Adjusting the minimum direct gap of SrSe (rock salt) by pressure

At which pressure does SrSe (rock salt) attain a minimum direct gap of 3.25 eV, within a tolerance of 0.02 eV? Calculations with r2SCAN in VASP are used to answer this. Runs can be carried out at 0, 2, 4 and 8 GPa only.

A first calculation is carried out at 8 GPa. It gives 2.94 eV. At the extreme setting used first, the computed value is too low. The remaining settings lie on a single side, and 4 GPa is taken next. It gives 3.09 eV. A straight line through the last two runs reaches the target at about -0.3 GPa. The nearest available setting is 0 GPa, which gives 3.24 eV. This is sufficiently close to 3.25 eV, and the search concludes at this point.